For K2TaBr6 (Fm-3m), we look for the biaxial strain in the (001) plane that brings the strain normal to the plane to 1.6 %, to within 0.2 %, using r2SCAN calculations in VASP 6.6.1. The available settings are limited to -1.5, -0.75, +0.75 and +1.5 %.

Run one is at −0.75 % and comes out at 0.8 %.

So far the result is too low, and a crystal that is stretched in a plane usually gets thinner across it. That points to −1.5 %, and the run there gives 1.6 %. Close enough to 1.6 %, so no further runs are needed.